## The density across crystals of space group R-3m: locating a target value

Which of 12 crystals of space group R-3m has a density of 20.52 g/cm³ (tolerance 0.50 g/cm³)? Candidates are evaluated sequentially with MS-B86bl in VASP 6.6.1. The mean atomic mass of each candidate is known beforehand and listed below.

\begin{tabular}{lr}
\hline
candidate & mean atomic mass (u) \\
\hline
Ti2AlN & 34.18 \\
GdMg2Pt9 & 163.47 \\
Nb2AlN & 56.70 \\
AgAu & 152.42 \\
GeBi2Te2Se2 & 129.10 \\
Zr2AlN & 55.86 \\
CdCN2 & 38.11 \\
NiAu & 127.83 \\
Hf2AlN & 99.49 \\
ZnCN2 & 26.35 \\
Bi2Te3 & 160.15 \\
AuPt & 196.03 \\
\hline
\end{tabular}

For crystals of space group R-3m, a higher density is mostly found together with a higher mean atomic mass, according to earlier results. Candidates are chosen accordingly. The search starts with Ti2AlN: 4.24 g/cm³. The value falls short of the target. AuPt, whose mean atomic mass is higher at 196.03 u, is calculated next. It gives 20.47 g/cm³. This crystal is therefore identified as the one sought, and no further candidates are examined.